For YIn3N4 (R-3m), I need the share of In replaced by Al that brings the lattice parameter c to 29.55 Å, within 0.10 Å. The runs use PBEsol in VASP 6.6.1. The available settings are 0, 33.3, 50, 83.3 and 100 %, and nothing in between.

First run, at 33.3 %: 31.33 Å. Too high. One run does not show which way to go, so I try 83.3 %. It gives 30.08 Å. Right direction, but not far enough. I go on to 100 %. It gives 29.53 Å. This result is within the tolerance, so no further runs are needed.